## Pressure as a route to a target volume per atom in B2PN (P-6m2)

For B2PN (P-6m2), the aim is a volume per atom of 11.77 Å³, within 0.06 Å³, and the pressure needed for it is sought through calculations with LDA in Quantum ESPRESSO. Runs could be performed at 0, 1, 2 and 3 GPa and at no other settings.

The search begins at 0 GPa, which gives 12.93 Å³.

Here the value was too high, and pressure lowers the volume per atom. The next setting chosen on that basis was 2 GPa, giving 12.03 Å³.

A straight line through the last two runs reaches the target at about 2.6 GPa. The nearest available setting is 3 GPa, which gives 11.74 Å³.

That result is within the tolerance, and no further runs were needed.

The runs described above are collected in the table below, in the order in which they were carried out.

```json
[
  {"pressure (GPa)": 0, "volume per atom (Å³)": 12.93},
  {"pressure (GPa)": 2, "volume per atom (Å³)": 12.03},
  {"pressure (GPa)": 3, "volume per atom (Å³)": 11.74}
]
```